### Adjusting pressure to set the lattice parameter a of YNbO4 (Cmmm)

Target: lattice parameter a of YNbO4 (Cmmm) equal to 6.831 Å, tolerance 0.004 Å. Variable: pressure. Method: PET-OMAD-S. Program: UPET 0.3.1. Runs are available only at the following settings: 0, 2.5, 5 and 7.5 GPa.

Run 1, at 0 GPa: 6.890 Å. The current result is too high. It is known that pressure usually shortens the lattice parameters. Accordingly, 2.5 GPa is chosen next. Result: 6.860 Å. Assuming a linear dependence between the last two runs gives 4.9 GPa. The closest setting available, 5 GPa, yields 6.831 Å. The tolerance is met. No further runs are made.

Each run described above appears below, ordered by time of execution.

| pressure (GPa) | a (Å) |
|---|---|
| 0 | 6.890 |
| 2.5 | 6.860 |
| 5 | 6.831 |